**Mean nearest-neighbour distance of CaSi2 (R-3m) as a function of share of Si replaced by Ge**

This memo describes a search for the share of Si replaced by Ge at which CaSi2 (R-3m) has a mean nearest-neighbour distance of 2.69 Å, with a tolerance of 0.01 Å. The calculations use PBEsol in GPAW. Calculations are available only at the following settings: 0, 37.5, 50, 87.5 and 100 %.

At 100 %, the initial run gives 2.72 Å. The first run used the setting at one end of the available range, and its result was too high. Only settings on one side therefore remain, and the next run uses 87.5 %. It gives 2.69 Å. This is within the tolerance of the target, and the search ends.